Finding the share of Ge replaced by Si at which Ge (diamond) reaches a given density

At which share of Ge replaced by Si does Ge (diamond) have a density of 2.7 g/cm³, within 0.1 g/cm³? The calculations below, done with PBE in GPAW, answer this. Settings other than 0, 37.5, 50, 87.5 and 100 % cannot be run.

I started at 50 %, which gives 3.8 g/cm³.

The value is too high. With only one run the direction is unknown, so I tried 37.5 %, which gives 4.1 g/cm³.

The last two runs give a linear estimate of about 96 %. The next run is at 100 %, the nearest setting, and gives 2.3 g/cm³.

The linear estimate from the last two runs is about 86 %. The closest setting available is 87.5 %, giving 2.7 g/cm³.

That is within the tolerance of the target, so the search ends here.

The runs above, in the order they were done:

| share replaced (%) | density (g/cm³) |
|---|---|
| 50 | 3.8 |
| 37.5 | 4.1 |
| 100 | 2.3 |
| 87.5 | 2.7 |